**Target band gap among crystals of space group R3 that contain oxygen**

Calculations with r2SCAN in GPAW 26.7.0 were made, one candidate at a time, to find which of 12 crystals of space group R3 that contain oxygen had a band gap of 5.998 eV within 0.200 eV. Earlier calculations had already given the formation energy of every candidate. These values are listed below.

| candidate | formation energy (eV/atom) |
|---|---|
| V2IrRuO6 | -1.6984 |
| Al2SnPbO6 | -2.2634 |
| InCuGe2O6 | -1.5563 |
| SrHfFe2O6 | -2.5680 |
| TiCo2SnO6 | -1.9573 |
| LuAl3O6 | -3.3318 |
| Zn2CdO3 | -1.4419 |
| YTiAl2O6 | -3.2720 |
| Ta2VMoO6 | -2.3356 |
| YAl3O6 | -3.3424 |
| ZnSn2PbO6 | -1.5815 |
| LaLuScAlO6 | -3.5119 |

Earlier results for crystals of space group R3 that contain oxygen showed that those with a higher formation energy mostly had a smaller band gap. This guided the choice of candidates.

Zn2CdO3 came first and gave a band gap of 0.620 eV.

Too low, so the search moved to a lower formation energy, choosing YAl3O6 at -3.3424 eV/atom. It gave 5.917 eV.

This was the crystal that was sought, and the search stopped after two runs.